The question addressed here is which number of layers gives WTe2 (P6_3/mmc) an electron affinity of 3.95 eV, with a tolerance of 0.01 eV. The answer is obtained from rev-vdW-DF2 calculations in Quantum ESPRESSO. Calculations are available only at the following settings: 1, 2, 3 and 4 layers.

At 2 layers, the starting point, the calculation returns 3.84 eV.

The value falls short of the target, but one run alone does not indicate the direction of change. A second calculation at 3 layers gives 3.92 eV.

The last step went in the right direction but not far enough, so the next run is made further on, at 4 layers. It gives 3.95 eV.

This result is within the tolerance, and the search ends after three runs.